# Candidates among crystals of two elements for a wanted effective hole mass

I looked for an effective hole mass of 0.66 mₑ, within 0.08 mₑ, among 8 crystals of two elements. Each candidate was calculated in turn, using r2SCAN+D3(BJ) in GPAW 26.7.0. I didn't relax the structures with the method used here. They had been relaxed with r2SCAN beforehand.

Earlier calculations give the band gap for each candidate:

| candidate | band gap (eV) |
|---|---|
| Cs2S3 (Cmc2_1) | 1.7 |
| Li2S3 (Cmc2_1) | 1.8 |
| BiCl3 (P6_3/m) | 3.4 |
| K3Sb (Fm-3m) | 1.3 |
| Ag2S (Pn-3m) | 1.9 |
| Li2S (Pn-3m) | 3.4 |
| K3Bi (Fm-3m) | 0.7 |
| Cu2S (Pn-3m) | 1.7 |

Among crystals of two elements, a larger band gap mostly goes with a larger effective hole mass. That guides the choice here.

The first run was for Cu2S. It gave an effective hole mass of 0.55 mₑ. That is too low, so I picked a crystal with a larger band gap: Ag2S, at 1.9 eV. It gave 0.63 mₑ. That matches 0.66 mₑ within the tolerance. This is the one. It took two runs.